The task is to pick out, from 12 sheets that contain sulfur, a crystal whose in-plane Young's modulus is 68.06 N/m within 1.00 N/m. Each candidate is calculated in turn with r2SCAN, using the unnamed plane-wave code.

We already have the mean nearest-neighbour distance of each candidate from earlier calculations. I have listed them here:

```
candidate,mean nearest-neighbour distance (Å)
Ga3In3Te3Se2S,2.592
SiSn3Se4S4,2.500
AlGa5Se3S3,2.387
ZrHf2Se3S3,2.589
ZrTiS6,2.293
MoTeS,2.525
Al2SeS,2.382
ZrSeS,2.612
Zr3SnS8,2.573
SnSeS,2.632
Ga6Te2Se3S,2.448
PbSnS2,2.593
```

For sheets that contain sulfur, earlier results suggest that the mean nearest-neighbour distance and the in-plane Young's modulus mostly move in opposite directions: a larger mean nearest-neighbour distance tends to mean a lower in-plane Young's modulus. I chose the candidates with this in mind. First came ZrTiS6. Its in-plane Young's modulus came out at 91.00 N/m. The value is too high, so the next choice was SiSn3Se4S4, whose mean nearest-neighbour distance is larger at 2.500 Å. It came out at 74.95 N/m. A linear estimate from the last two results points to a mean nearest-neighbour distance of about 2.589 Å. I took ZrHf2Se3S3, the nearest of those left with 2.589 Å, and got 76.38 N/m. Against the rule of thumb, ZrHf2Se3S3 took the result further from the target. So the mean nearest-neighbour distance is only part of the picture, and the search continues. Since the result is above the target, I moved to a larger mean nearest-neighbour distance and took SnSeS (2.632 Å), which gave 68.51 N/m. That matches the target of 68.06 N/m within the tolerance, so this is the crystal I was looking for. It took four runs to find it.